This section searches for the share of In replaced by Ga that gives In4AsP3 (Amm2) a lattice parameter c of 11.14 Å, with a tolerance of 0.04 Å. All runs use vdW-DF-cx, as implemented in SIESTA. The available settings are limited to 0, 25, 50, 75 and 100 %.

At 50 %, the first run yields 11.61 Å.
The value is above the target. Since a single run gives no direction, a second run follows at 75 %, with 11.35 Å.
A straight line through the two latest runs meets the target at roughly 95 %. The next run is therefore at 100 %, the nearest available setting, giving 11.12 Å.
This run is within the tolerance, and the search concludes after three runs.